Here the pressure is varied until the lattice parameter c of IrO2 (rutile) comes to 3.1385 Å, allowing 0.0010 Å either way. Each run is a PET-OMAD-S calculation in UPET 0.3.1. Only the following settings can be run: 0, 3, 6, 9 and 12 GPa.

Starting at 0 GPa, the calculation gives 3.1536 Å. The value so far is too high. Since pressure usually shortens the lattice parameters, the next setting to try is 3 GPa, which gives 3.1475 Å. The change was in the right direction, only too small. Continuing to 9 GPa gives 3.1361 Å. Going between 3 GPa and 9 GPa, where the target must lie, the run at 6 GPa gives 3.1417 Å. Between the neighbouring settings 6 GPa and 9 GPa the result passes through 3.1385 Å, but neither run lands within tolerance, so no setting qualifies. The nearest is 9 GPa, giving 3.1361 Å. A linear estimate between the two places the target near 7.7 GPa.

Below is a summary of the runs discussed so far, listed in the order they were done.

| pressure (GPa) | c (Å) |
|---|---|
| 0 | 3.1536 |
| 3 | 3.1475 |
| 9 | 3.1361 |
| 6 | 3.1417 |